The question is which of the 10 crystals of three elements reaches a maximum zone-centre phonon frequency without LO shift of 379.15 cm⁻¹ within 10.00 cm⁻¹. Each candidate gets its own calculation with PBEsol in GPAW 26.7.0.

The mean atomic mass of each candidate is already known:

| candidate | mean atomic mass (u) |
|---|---|
| CaLiGa (P-6m2) | 38.91 |
| GaInAs2 (R3m) | 83.60 |
| In4AsP3 (Cm) | 78.39 |
| LaAl2Ge2 (P-3m1) | 67.63 |
| KCdSb (P4/nmm) | 91.09 |
| K2PtF4 (P4/mmm) | 49.90 |
| SbPS4 (I-4) | 46.83 |
| Mg4Te3Se (P-4m2) | 69.87 |
| Si2GeSn (R3m) | 61.88 |
| AlCu2Au (Pmmm) | 87.76 |

In crystals of three elements, mean atomic mass and maximum zone-centre phonon frequency without LO shift mostly move in opposite directions, according to earlier results. So a higher mean atomic mass points to a lower maximum zone-centre phonon frequency without LO shift. This guides the choice.

1. The search starts with GaInAs2, whose maximum zone-centre phonon frequency without LO shift is 250.40 cm⁻¹.
2. The value is too low. So the next pick is Si2GeSn, whose mean atomic mass is lower, at 61.88 u. It gives 382.67 cm⁻¹.

This crystal meets the target of 379.15 cm⁻¹. The search stops here.